## A search of crystals of space group P-4m2 for a specified density

Using AM05 in SIESTA, the density is calculated for one candidate after another, in order to find which of 15 crystals of space group P-4m2 reaches 5.47 g/cm³ within 0.20 g/cm³.

Already known for all candidates is the mean atomic mass, listed in the table below.

```
candidate   mean atomic mass (u)
SiGePb2O8                     54
SiGeSn2O8                     39
ZnCdTe2                      108
Si3Sn                         51
HfSiO4                        45
Rb3K3Ag2O2                    62
GaAlP2                        40
Mg2SeS                        40
Zr2SiGeO8                     34
NaAgHgTe2                    117
GeSnO4                        43
In2SbP                        96
KMgScN2                       27
LaTaO4                        64
ZnCdSe2                       84
```

Earlier results for crystals of space group P-4m2 show that those with a higher mean atomic mass mostly have a higher density. This guides the choice of candidates.

The first crystal calculated is Rb3K3Ag2O2, with a result of 3.18 g/cm³. The result lies below the target. The next choice is therefore ZnCdSe2, whose mean atomic mass of 84 u is higher. Its result is 5.40 g/cm³. As this agrees with the target value of 5.47 g/cm³ within the tolerance, this crystal is the one sought.